# Searching among crystals that contain chromium for a given Debye temperature

Which of 14 crystals that contain chromium has a Debye temperature of 798 K, within 10 K? To find out, the Debye temperature is calculated with SevenNet-l3i5 in SevenNet for one candidate at a time. The table that follows lists the volume per atom of each candidate, taken from earlier calculations.

```
candidate   structure  volume per atom (Å³)
Cr3InN4         Pm-3m                10.163
ZrCr3N4          R-3m                 9.654
Mn2CrGaN       P4/mmm                10.846
Ba2TiCrO6      P4/mmm                13.058
TiCr2Ge6         C222                14.821
Cr2Ga          I4/mmm                12.608
MnCrSb2          Pnnm                20.028
Hf4Cr2C3N3         Pm                11.373
Ti7CrN8         P-3m1                 9.591
HfCrSb2         P-3m1                22.257
NbCr2MoN2        P4mm                11.188
NbCrC            P3m1                12.286
Nb7CrN8         P-3m1                10.882
CrPd3Rh5         Imm2                14.490
```

Within crystals that contain chromium, earlier results show the Debye temperature mostly falling as the volume per atom rises, so that a larger volume per atom points to a lower Debye temperature. This guides the selection. Calculated first, CrPd3Rh5 has a Debye temperature of 327 K. Being too low, the value points to a smaller volume per atom. Accordingly, Ti7CrN8 (9.591 Å³) is calculated next, giving 799 K. This crystal is the one sought, and the search ends after two runs.